The target is a maximum zone-centre phonon frequency without LO shift of 305.00 cm⁻¹, within 9.00 cm⁻¹, among 10 crystals with the half-Heusler structure. Calculations with r2SCAN in GPAW were done for one candidate at a time.

The following table shows the volume per atom of each candidate, which was obtained in earlier calculations.

```
candidate  volume per atom (Å³)
TiCoBi                   17.873
TaFeSb                   17.290
LuAuSn                   24.029
YPtBi                    25.087
LiZnP                    15.469
MgNiBi                   19.852
LiMgHg                   21.276
AlAgGe                   19.421
LiPtSi                   15.468
LiMgCd                   22.420
```

The choice of candidates was guided by earlier results for crystals with the half-Heusler structure, in which a larger volume per atom is mostly accompanied by a lower maximum zone-centre phonon frequency without LO shift.

First, YPtBi was calculated, and the result is 161.96 cm⁻¹. As this is too low, a crystal with a smaller volume per atom was needed, and MgNiBi, at 19.852 Å³, gives 229.51 cm⁻¹. The result falls short of the target, so TaFeSb was chosen for its smaller volume per atom (17.290 Å³). It gives 274.57 cm⁻¹. A linear estimate based on the last two results suggests a volume per atom of about 15.560 Å³. Of the remaining crystals, LiZnP (15.469 Å³) lies nearest to this, and its result is 377.11 cm⁻¹. The search therefore ended without a match. On the basis of the results so far and the rule guiding the search, the crystal being sought should have a volume per atom between 15.469 Å³ and 17.290 Å³, yet none of the untried candidates falls within that range. The closest result was that of TaFeSb, at 274.57 cm⁻¹.